Target: a density of 5.614 g/cm³ for LaS (rock salt), within 0.030 g/cm³. The setting varied is pressure, and the density is calculated with r2SCAN using GPAW. Runs are available only at 0, 2, 4 and 6 GPa.

The first run, at 0 GPa, gives 5.562 g/cm³.

The value so far is too low. Since pressure raises the density, the next run moves to 2 GPa, which gives 5.687 g/cm³.

Result of the search: no setting found. The target, 5.614 g/cm³, falls between the values for the neighbouring settings 0 GPa and 2 GPa, and neither is close enough. 0 GPa is nearer, at 5.562 g/cm³. Interpolating linearly, the target would be reached at about 0.8 GPa.